Matching a required elastic constant C11 within a set of crystals with the spinel structure

Candidates: 9 crystals with the spinel structure. Wanted: an elastic constant C11 of 60.68 GPa, allowing 5.00 GPa. Each is calculated in turn with MACE-MPA-0 in MACE. The candidates and their volumes per atom, known from earlier runs:

```
candidate  volume per atom (Å³)
In2CdO4                  14.455
CaMn2Se4                 25.164
Sc2ZnO4                  12.249
LiTi2Te4                 27.740
MgRh2O4                  11.600
CaY2Se4                  31.394
CdNi2O4                  11.328
CaNi2Se4                 22.643
Mg2ZrO4                  11.839
```

In earlier results for crystals with the spinel structure, a lower elastic constant C11 was mostly found together with a larger volume per atom. This steers the choice. Run 1: In2CdO4, with an elastic constant C11 of 162.08 GPa. Result above target. Next candidate CaMn2Se4, whose volume per atom of 25.164 Å³ is larger. It gives 60.75 GPa. This is the crystal sought (target 60.68 GPa). Search stopped after two runs.